The target is a transverse speed of sound of 2.506 km/s, within 0.100 km/s. There are 13 crystals that contain yttrium to choose from. Candidates are calculated one by one, using r2SCAN in VASP 6.6.1. The table below shows the known mean atomic mass of each candidate.

| candidate | structure | mean atomic mass (u) |
|---|---|---|
| YNi2 | cubic Laves | 68.8 |
| YHg | CsCl type | 144.7 |
| YAl3 | Cu3Au type | 42.5 |
| YGa3 | Cu3Au type | 74.5 |
| YBiO3 | P-3m1 | 69.2 |
| YNi3 | Cu3Au type | 66.2 |
| YScN2 | P4/mmm | 40.5 |
| Sr2YFeO6 | Fm-3m | 41.6 |
| Y3AlN4 | Pm | 43.7 |
| YMg | CsCl type | 56.6 |
| Y3InN4 | R-3m | 54.7 |
| YN | rock salt | 51.5 |
| YScO3 | P6_3/mmc | 36.4 |

The choice is guided by earlier results. In crystals that contain yttrium, the mean atomic mass and the transverse speed of sound mostly move in opposite directions. A higher mean atomic mass points to a lower transverse speed of sound. First comes Y3InN4. Its result is 4.024 km/s. Too high. The next candidate needs a higher mean atomic mass. That is YGa3, at 74.5 u. Its result is 2.544 km/s. This is the crystal we were looking for.